Calculations with PET-OMat-S in UPET, one candidate at a time, are used to find which of 11 crystals that contain platinum has a shear modulus of 18 GPa, allowing 3 GPa. For every candidate, the volume per atom is known from previous calculations, as the following table shows.

```
candidate             volume per atom (Å³)
Ta2PtWSiGe3 (Pm)                    16.185
Co3Pt (Cu3Au type)                  12.171
FeCo3Ni3Pt (C2/m)                   11.660
MnFeCo2Ni2Pt2 (Pmmm)                12.493
CrPdPt3 (Cm)                        14.985
Mn3Au2PtSb3 (P3m1)                  21.711
MnFe2Ni5Pt4 (Pmm2)                  12.759
MnFeNi5Pt (Immm)                    11.865
CoPt2IrSi8 (R3m)                    15.255
Fe2CoCu3Pt2 (Pmm2)                  12.863
NiCu6Pt (P4/mmm)                    12.181
```

Past results for crystals that contain platinum suggest that a larger volume per atom mostly comes with a lower shear modulus. The search leans on that tendency when picking candidates. The calculation begins with NiCu6Pt and returns 57 GPa. Since the value is above the target, the search moves to a crystal with a larger volume per atom, namely Ta2PtWSiGe3 (16.185 Å³), which gives 28 GPa. Being too high, the result points towards a larger volume per atom, so Mn3Au2PtSb3 is tried next. Its volume per atom is 21.711 Å³, and it yields 18 GPa. This result is close enough to the target of 18 GPa, which makes this crystal the one sought.